I looked for the biaxial strain in the (010) plane at which Mg2Cd2SeS3 (Cmmm) has a minimum direct gap of 0.77 eV, within 0.01 eV. The runs used HSE03 in VASP. The structures were relaxed with PBE before these calculations. Keep in mind that the settings are limited to -2, -1, 0, +1 and +2 %.

I started at -2 %. That gave 0.87 eV. The first run used a setting at one end of the range, and its value was too high. So only settings on one side are left. Next I tried -1 %. It gives 0.83 eV. Right direction, not far enough. I moved on to 0 %, and got 0.80 eV. A straight line through the last two runs reaches the target at about +1.0 %. The nearest available setting is +1 %. It gave 0.79 eV. A straight line through the two latest results hits the target near +3.0 %. The nearest setting is +2 %, and there the result was 0.77 eV. This lies within the tolerance of the target. The search took five runs.

Below is each run I described, in the same order.

| strain (%) | minimum direct gap (eV) |
|---|---|
| -2 | 0.87 |
| -1 | 0.83 |
| 0 | 0.80 |
| 1 | 0.79 |
| 2 | 0.77 |